## Picking one of the crystals that contain sulfur by its effective electron mass

Which of 13 crystals that contain sulfur has an effective electron mass of 0.143 mₑ, within 0.020 mₑ? We calculate the effective electron mass with r2SCAN in VASP 6.6.1, one candidate at a time. Earlier calculations give the minimum direct gap of each candidate. Here they are.

\begin{tabular}{lr}
\hline
candidate & minimum direct gap (eV) \\
\hline
Pb2SeS (P-4m2) & 1.125 \\
InPS4 (I-4) & 2.951 \\
Ga2CuPS2 (I-4m2) & 0.782 \\
MgCu2GeSe2S2 (C2) & 0.803 \\
SnSbPS6 (R3) & 0.772 \\
Cs4Au6S5 (P31m) & 2.604 \\
Zn2Cd2HgS5 (R3m) & 1.049 \\
In4SeC2S (I-4) & 0.791 \\
LaCuTeS (P2\_1/c) & 0.686 \\
Rb2ZnSeSO6 (R-3m) & 4.595 \\
InAgTeS (I2\_12\_12\_1) & 0.675 \\
NaS (P6\_3/mmc) & 1.652 \\
Cd6Te4SeS (C222) & 0.997 \\
\hline
\end{tabular}

Earlier results for crystals that contain sulfur link the two properties: a larger minimum direct gap mostly comes with a larger effective electron mass. This holds for crystals that contain sulfur, and we use it to guide the choice.

First candidate: Cd6Te4SeS. Its effective electron mass is 0.094 mₑ.

That is too low. So next we pick a crystal with a larger minimum direct gap: Pb2SeS, at 1.125 eV. It gives 0.439 mₑ.

This is too high, so we go to a crystal with a smaller minimum direct gap. That is Zn2Cd2HgS5, with 1.049 eV. Its result is 0.143 mₑ.

So the search ends here, after three runs. This is the crystal we wanted.